A density of states near the Fermi level of 0.45 states/eV per atom, within 0.03 states/eV per atom, is the target of this search among 15 crystals that contain tantalum. For each candidate, the density of states near the Fermi level is obtained from a separate PBE calculation in GPAW. Prior to these calculations, all structures were relaxed with r2SCAN. Before the search, the mean atomic mass of each candidate is already available, as shown in the following table.

```
candidate    structure  mean atomic mass (u)
Ta6PtRh         P4/mmm                172.96
ZrHfTa2Si4        Pmm2                 92.99
Ti3TaSi4          Pmmm                 54.61
TaNb2N3             Cm                 68.13
TaAlRhRu          P4mm                102.98
Ti2TaPd3Si3       Amm2                 75.58
TaNbGe2          P-6m2                104.78
ZrTa2C3          P-3m1                 81.53
Ta2F              Fmmm                126.97
TaNbC2           P-6m2                 74.47
Ta2Cl             C2/m                132.45
TaAlRu2         P4/mmm                102.52
TiTaWMo           Pmmn                127.15
TaSi2C3          I-4m2                 45.53
TaNbC2          P4/mmm                 74.47
```

For crystals that contain tantalum, it is known from earlier results that a higher mean atomic mass is mostly accompanied by a higher density of states near the Fermi level. This trend is used to select the next candidate.

As the first candidate, Ta6PtRh is calculated, and its density of states near the Fermi level comes out as 0.82 states/eV per atom. This result is above the target, so a crystal with a lower mean atomic mass is taken next: Ta2F, whose mean atomic mass is 126.97 u. It gives 0.61 states/eV per atom. From the last two results, a linear estimate points to a mean atomic mass of roughly 91.93 u. Among those left, ZrHfTa2Si4 is closest with 92.99 u. It returns 0.46 states/eV per atom. This is within the tolerance around the target of 0.45 states/eV per atom, so this crystal is the one sought. The search is ended after three runs.